**Which of the crystals with the zinc-blende structure has the maximum zone-centre phonon frequency without LO shift we want**

We're looking among 9 crystals with the zinc-blende structure for one with a maximum zone-centre phonon frequency without LO shift of 652 cm⁻¹, to within 10 cm⁻¹. We work through them one by one, using optB86b-vdW in VASP.

From earlier calculations we already know the bulk modulus for every candidate. The table lists them.

| candidate | bulk modulus (GPa) |
|---|---|
| AlN | 199 |
| GaAs | 65 |
| GaN | 181 |
| SiGe | 76 |
| AlAs | 70 |
| CdSe | 49 |
| GaSb | 48 |
| AlP | 85 |
| AlSb | 52 |

Earlier results for crystals with the zinc-blende structure show that those with a higher bulk modulus mostly have a higher maximum zone-centre phonon frequency without LO shift. We can use that to guide the choice.

Starting with SiGe, the result is 399 cm⁻¹.

Since the result is below the target, we pick GaN with its higher bulk modulus of 181 GPa. That gives 530 cm⁻¹.

Too low. Next is AlN, whose bulk modulus is higher at 199 GPa, and it gives 649 cm⁻¹.

So the search stops here: this crystal is the one, found after three runs.